Here it is shown how one of 10 films that contain indium can be found with a surface energy within 0.04 J/m² of 0.83 J/m². Each calculation is made with PBE+D3(BJ) in CP2K and covers a single candidate.

For each candidate, the mean nearest-neighbour distance has been calculated before. The values are as follows.

```
candidate             crystal structure    film  mean nearest-neighbour distance (Å)
InAs(110)                   zinc blende   8.6 Å                               2.6489
AlGaInSb3(11-20)                   P3m1   4.4 Å                               2.6762
GaIn2Sb2P(010)                     Imm2  13.3 Å                               2.5906
AlGa2In3As3P3(10-10)               P31m  12.3 Å                               2.4505
InP(110)                    zinc blende   8.4 Å                               2.5467
In2Si2O7(110)                      C2/m  10.3 Å                               1.7333
In2O3(0001)                        R-3c   4.9 Å                               2.0608
In5SbAs2P2(100)                    Imm2   6.6 Å                               2.6209
InN(11-20)                     wurtzite   7.1 Å                               2.1295
AlInO3(001)                        C2/m  11.7 Å                               1.8423
```

For films that contain indium, the mean nearest-neighbour distance and the surface energy have mostly moved in opposite directions in earlier results: a larger mean nearest-neighbour distance went with a lower surface energy. The next candidate is chosen on this basis. The calculation is first made for InN(11-20), giving 1.53 J/m². The result lies above the target. For this reason AlGaInSb3(11-20) is taken next, as its mean nearest-neighbour distance is larger (2.6762 Å). A value of 0.53 J/m² is obtained. From the last two results, a straight line suggests a mean nearest-neighbour distance of about 2.5122 Å. The candidate closest to this is InP(110), with 2.5467 Å, and a value of 0.80 J/m² is found. With this crystal the target is reached, so no further candidates need to be calculated.